## A crystal with the wanted formation energy among crystals of three elements

We looked for a crystal with a formation energy of -0.987 eV/atom, give or take 0.200 eV/atom, among 9 crystals of three elements. Candidates were calculated one by one with PET-MAD-S 1.6 in UPET. For each candidate, the mean atomic mass is already available:

```
candidate,structure,mean atomic mass (u)
LiZnN,half-Heusler,28.8
NaMgF3,cubic perovskite,20.9
Mg3Te2Se,C2/m,67.8
In3Au2Pd,R3m,140.8
MgZnGa,I-4m2,53.1
Hg2PbP2,P-4m2,134.1
Pd2IN,P4_2,88.4
SnPbP2,P-6m2,97.0
SrPbF4,R-3m,61.8
```

The choice is guided by earlier results for crystals of three elements, where the formation energy is mostly higher when the mean atomic mass is higher.

First up is NaMgF3. Its formation energy comes out at -3.489 eV/atom. The result is below the target, so the next candidate should have a higher mean atomic mass. Pd2IN, with 88.4 u, comes out at 0.429 eV/atom. A straight line through the last two results puts the target at a mean atomic mass of about 64.0 u. Of the crystals left, SrPbF4 comes nearest (61.8 u) and gives -3.436 eV/atom. Going by a linear estimate through the last two results, the target needs a mean atomic mass of about 78.7 u. Next is Mg3Te2Se, closest at 67.8 u, which gives -1.125 eV/atom. This is the crystal the search was after, found after four runs.